# A search among crystals that contain gallium for a chosen band gap

Among 13 crystals that contain gallium, I looked for one with a band gap of 0.94 eV, within 0.06 eV, calculating the band gap with r2SCAN in GPAW 26.7.0 for one candidate at a time.

Earlier calculations provide the formation energy for all of the candidates, which I list here.

```
candidate     structure  formation energy (eV/atom)
ZnGaInTe4           I-4                     −0.4903
Ce2GaSb4As         I4mm                     −0.5961
GaInSbAs          I-4m2                     −0.2861
Ga3In5Au4         P-43m                     −0.2619
AlGa5Sb2As4          P1                     −0.3887
GaCuSeS             P-4                     −0.6453
KAl2Ga            F-43m                      0.3175
Zn2GaCuSe4        I-42m                     −0.7134
CsGaCl3           Fm-3m                     −1.6557
Al2GaAuSb4           Cm                     −0.1168
Al3Ga5C6             Pm                      0.1967
AlGaCu2Se2S2         C2                     −0.7543
Ga2HgTe4            I-4                     −0.3894
```

To choose the next candidate, I relied on earlier results for crystals that contain gallium: those with a higher formation energy mostly show a smaller band gap.

1. I began with Al2GaAuSb4, whose band gap came out as 0.00 eV.
2. Since this falls short of the target, I turned to a crystal with a lower formation energy, namely AlGaCu2Se2S2 (−0.7543 eV/atom), and obtained 1.30 eV.
3. A linear estimate from the last two results gives a formation energy of about −0.5778 eV/atom. The closest remaining candidate is Ce2GaSb4As, with −0.5961 eV/atom, which gave 0.00 eV.
4. The last two results, taken on a straight line, point to a formation energy of about −0.7105 eV/atom. With −0.7134 eV/atom, Zn2GaCuSe4 comes nearest of the remaining candidates, and its result was 1.05 eV.
5. To bring the value down, the next crystal needed a higher formation energy. I took GaCuSeS, with −0.6453 eV/atom, and the result was 0.93 eV.

This result, 0.93 eV for GaCuSeS, is within the tolerance, so the search ended after five runs.